Which of the crystals that contain zirconium has the wanted longitudinal speed of sound

Among 10 crystals that contain zirconium, I looked for one with a longitudinal speed of sound of 3.46 km/s to within 0.10 km/s, running PET-MAD-S 1.6 in UPET 0.3.1 on one candidate after the other.

The volume per atom of each candidate is already known from earlier calculations:

```
candidate   structure  volume per atom (Å³)
ZrHfTi2N4        Pmm2                10.667
ZrSnSe4          Imma                27.029
ZrHf4C5          Immm                12.629
ZrNb3Si4           Pm                15.769
ZrHfTa2Si2       Fmm2                17.306
ZrHfN2           P4mm                11.897
Zr3PtS8          R-3m                22.886
ZrHfNb2N4        Pmm2                11.190
ZrNb3WC5          R3m                11.405
Zr6AlSiC4       P-6m2                15.651
```

In earlier results for crystals that contain zirconium, the volume per atom and the longitudinal speed of sound mostly move in opposite directions. A larger volume per atom therefore points to a lower longitudinal speed of sound, and that guides the choice.

First up is ZrHfTi2N4. Its longitudinal speed of sound comes out at 7.65 km/s. The last result lies above the target. Going to a larger volume per atom, the choice is ZrSnSe4 with 27.029 Å³, giving 3.48 km/s. That is within the tolerance, so this crystal is the one being looked for.